### Biaxial strain in the (0001) plane needed for a chosen density in Si (P6_3/mmc)

This search finds the biaxial strain in the (0001) plane for which the density of Si (P6_3/mmc) equals 2.19 g/cm³ within 0.01 g/cm³. Calculations: SCC-DFTB, DFTB+ 25.1. The search is limited to 0, +1.5, +3 and +4.5 %. Runs at other settings are not possible.

At 0 %, the first run gives 2.29 g/cm³.

The current value is too high, and stretching a crystal usually lowers its density. We therefore try +3 % and get 2.19 g/cm³.

That matches 2.19 g/cm³ within the tolerance, and the search is done.